**Identifying a crystal with a given band gap among crystals that contain aluminium**

Sequential PBEsol+D3(BJ) calculations in PySCF are used to identify, among 10 crystals that contain aluminium, a crystal with a band gap of 0.97 eV within 0.05 eV. Geometries were taken from a preceding LDA relaxation.

The candidates and their known mean atomic mass:

| candidate | mean atomic mass (u) |
|---|---|
| Al3AsP2 (Imm2) | 36.30 |
| AlN (wurtzite) | 20.49 |
| AlInP2 (R3m) | 50.94 |
| AlInSbP (Cm) | 73.63 |
| InAlSb2 (R3m) | 96.33 |
| AlP (wurtzite) | 28.98 |
| Al3In3SbP5 (Cm) | 58.50 |
| AlSb (wurtzite) | 74.37 |
| Al3InN4 (Pm-3m) | 31.47 |
| Al3In3Sb5P (Cm) | 88.77 |

Earlier results for crystals that contain aluminium show that a higher mean atomic mass mostly accompanies a smaller band gap. This trend guides the choice of candidates. For InAlSb2, the first candidate, the calculated band gap is 0.58 eV. The result is too low. Next is a crystal with a lower mean atomic mass: Al3In3Sb5P, with 88.77 u. It gives 0.56 eV. The value for Al3In3Sb5P does not follow the expected dependence on mean atomic mass. The search proceeds with the remaining candidates. Since the result lies below the target, the next candidate has a lower mean atomic mass. It is AlSb, at 74.37 u, and it gives 0.96 eV. As this result lies within tolerance of the target value, this crystal is the one sought.